Target: a density of 5.07 g/cm³ for SnSeS (P3m1), within 0.01 g/cm³. The biaxial strain in the (0001) plane is varied, and each run is calculated with rev-vdW-DF2 in VASP. Calculations are available only at -2.4, -1.2, 0, +1.2 and +2.4 %.

At 0 %, the first run yields 5.16 g/cm³. Because stretching a crystal usually lowers its density, a value that is too high points to the next setting, +1.2 %. It gives 5.11 g/cm³.

A straight line through the two latest results meets the target near +2.2 %, so +2.4 % is run next. It gives 5.07 g/cm³. This satisfies the target within tolerance, and the search ends.